We determine the pressure at which PbF2 (fluorite) has a volume per atom of 16.1 Å³. The tolerance is 0.1 Å³. Calculations use PBEsol as implemented in VASP. Calculations are available only at 0, 5, 10, 15 and 20 GPa.

At 0 GPa, the first calculation yields 17.1 Å³. The current result is too high. It is known that pressure lowers the volume per atom. This points to 5 GPa, which yields 16.1 Å³. The target, 16.1 Å³, is thus met within the tolerance. In total the search took two runs.